## A search among crystals that contain tungsten for a given maximum zone-centre phonon frequency without LO shift

To find a crystal among 12 crystals that contain tungsten whose maximum zone-centre phonon frequency without LO shift equals 789.5 cm⁻¹ within 30.0 cm⁻¹, we calculated the maximum zone-centre phonon frequency without LO shift candidate by candidate using PET-MAD-S 1.6 in UPET. For each candidate, the volume per atom obtained in earlier calculations is given in the table below.

| candidate | volume per atom (Å³) |
|---|---|
| Ti3Cu2W (P4/mmm) | 14.849 |
| W2MoO9 (P-3m1) | 13.655 |
| W4SN (I-4m2) | 13.813 |
| NbGa6W2 (C222) | 15.466 |
| TaW2Mo3 (Pm) | 16.156 |
| IrWO5 (Amm2) | 13.000 |
| Nb4WSi5 (R-3m) | 16.586 |
| Ti4WC2N3 (R3m) | 9.885 |
| InRu2W (Heusler) | 15.542 |
| WMo6 (C2/m) | 15.853 |
| W4Si5C3 (Cm) | 12.046 |
| AlHgW2O8 (C2/c) | 11.599 |

For crystals that contain tungsten, a larger volume per atom has mostly been found alongside a lower maximum zone-centre phonon frequency without LO shift in earlier results, which informed the order in which candidates were examined.

1. For the first candidate, WMo6, we obtain a maximum zone-centre phonon frequency without LO shift of 215.1 cm⁻¹.
2. This is below the target, so we turned to a crystal with a smaller volume per atom, namely W4Si5C3 (12.046 Å³), which gives 776.3 cm⁻¹.

This crystal is therefore the one sought, and the search ended after two runs.